### Choosing the pressure for a wanted volume per atom of AlBAsN (P-6m2)

The volume per atom of AlBAsN (P-6m2) should come to 13.304 Å³, within 0.070 Å³. Runs with PET-OMAD-S+D3(BJ) in UPET 0.3.1 search for the pressure that gives it. We can run at 0, 1.5, 3 and 4.5 GPa only.

Starting at 4.5 GPa gives 13.094 Å³. The value so far is too low. Since pressure lowers the volume per atom, the next run uses 1.5 GPa, which gives 14.144 Å³. The results at 1.5 GPa and 4.5 GPa bracket the target. The next run, at 3 GPa, gives 13.450 Å³. The target of 13.304 Å³ falls between the results for 3 GPa and 4.5 GPa, and neither is close enough. The best available is 3 GPa, with 13.450 Å³. Interpolating linearly between the two gives about 3.6 GPa.